This section searches 12 crystals with the half-Heusler structure that contain antimony for a minimum optical phonon frequency of 127 cm⁻¹ within 4 cm⁻¹. Each candidate is calculated in turn with PET-OMat-S in UPET 0.3.1.

Previous calculations already determine the mean nearest-neighbour distance for every candidate, which the table summarises.

```
candidate  mean nearest-neighbour distance (Å)
LuNiSb                                    2.71
VFeSb                                     2.51
ScZnSb                                    2.81
LuPtSb                                    2.83
MgAuSb                                    2.83
MgAgSb                                    2.84
ScPdSb                                    2.76
NbFeSb                                    2.58
VOsSb                                     2.64
MnNiSb                                    2.56
LuPdSb                                    2.82
MnPtSb                                    2.70
```

The choice follows a trend from earlier results for crystals with the half-Heusler structure that contain antimony: where the mean nearest-neighbour distance is larger, the minimum optical phonon frequency is mostly lower.

The first candidate is ScPdSb, and its minimum optical phonon frequency comes out as 161 cm⁻¹.

The result is too high. A larger mean nearest-neighbour distance points to MgAgSb, with 2.84 Å, and the calculation gives 124 cm⁻¹.

With this value within the tolerance, the search has found its crystal after two runs.